Calculations with LDA in GPAW were used to determine the thickness of a film with (110) faces for which InAs (zinc blende) reaches a minimum direct gap of 0.42 eV, within 0.06 eV. Each structure was first relaxed with PBEsol, and these calculations started from the result. The available runs are restricted to 4.3, 8.6, 12.9 and 17.2 Å, and intermediate settings were not computed.

At 17.2 Å, the starting point, the result is 0.30 eV. With the first run at an extreme setting giving too low a value, there was only one way to go, and 12.9 Å was run next, giving 0.46 eV. With this the target of 0.42 eV is met within the tolerance, and the search is complete.